Which of 10 elemental crystals has a longitudinal speed of sound of 2.427 km/s, within 0.200 km/s? The longitudinal speed of sound is calculated for one candidate at a time, with PBEsol in the unnamed plane-wave code. We already have the mean nearest-neighbour distance of each candidate from earlier calculations. They are listed below.

\begin{tabular}{lrr}
\hline
candidate & structure & mean nearest-neighbour distance (Å) \\
\hline
In & hcp & 3.3076 \\
La & fcc & 3.6115 \\
Cu & fcc & 2.5189 \\
Ti & P6/mmm & 2.6709 \\
Hf & fcc & 3.1255 \\
Fe & bcc & 2.4145 \\
C & P6\_3/mmc & 1.5344 \\
Mo & bcc & 2.7113 \\
Os & hcp & 2.6693 \\
Ca & fcc & 3.8567 \\
\hline
\end{tabular}

We choose by mean nearest-neighbour distance. For elemental crystals, a larger mean nearest-neighbour distance has mostly gone with a lower longitudinal speed of sound.

Start with Hf. The result is 3.540 km/s. Too high. Next is In, whose mean nearest-neighbour distance is larger (3.3076 Å). The result is 2.544 km/s. So this is the crystal we wanted. It meets 2.427 km/s.